Here's a search for the biaxial strain in the (0001) plane at which GaBP2 (R3m) has a Young's modulus of 179.7 GPa (tolerance 1.0 GPa). All runs are PBE+D3(BJ), done in Quantum ESPRESSO 7.5. We can only run at 0, +1, +2 and +3 %, which means the closest match among those is the best we can report.

The first setting tried is 0 %, which gives 194.7 GPa. That first value was too high, and because it came from the setting at the edge of the range, there's just one direction left to try. +1 % came next and gave 187.3 GPa. A straight-line fit to the last two runs points to about +2.0 %. The nearest setting is +2 %, with a result of 179.1 GPa. This one is inside the tolerance, which ends the search.